For Li2MoGeO6 (R-3), the question is which pressure yields a band gap of 2.385 eV, within 0.006 eV. The answer is sought through PBEsol calculations performed with ABINIT. Results can be obtained at 0, 2, 4, 6 and 8 GPa. Intermediate or additional settings are not available.

The first run, at 4 GPa, gives 2.425 eV. Being too high, the result calls for a second run to establish the direction. At 8 GPa, the value is 2.466 eV. The straight line through the previous two results meets the target at about 0.1 GPa. Taking the nearest available setting, 0 GPa, the value obtained is 2.373 eV. The target lies between the results at 0 GPa and 4 GPa, so 2 GPa is tried next. It gives 2.403 eV. The search ends without a suitable setting. Settings 0 GPa and 2 GPa are adjacent and bracket the target of 2.385 eV, but both results fall outside the tolerance. Of the two, 0 GPa comes closest, at 2.373 eV. A straight line between them would meet the target near 0.8 GPa.